### Finding the strain along [1-100] under uniaxial stress that gives MoN (WC type) a chosen volume per atom

This section describes a search for the strain along [1-100] under uniaxial stress that brings the volume per atom of MoN (WC type) to 9.91 Å³, within a tolerance of 0.01 Å³. All runs used LDA in CP2K 2026.2. Only the settings -2, -1, 0, +1 and +2 % are accessible in these calculations.

A first run at 0 % gives 9.81 Å³.

At this point the value is too low. It is known that stretching a crystal usually gives it more volume. Following this, we chose +1 %, which gives 9.86 Å³.

A straight line through the last two runs reaches the target at about +2.0 %. The nearest available setting is +2 %, which gives 9.91 Å³.

The result falls within the tolerance, which completes the search after three runs.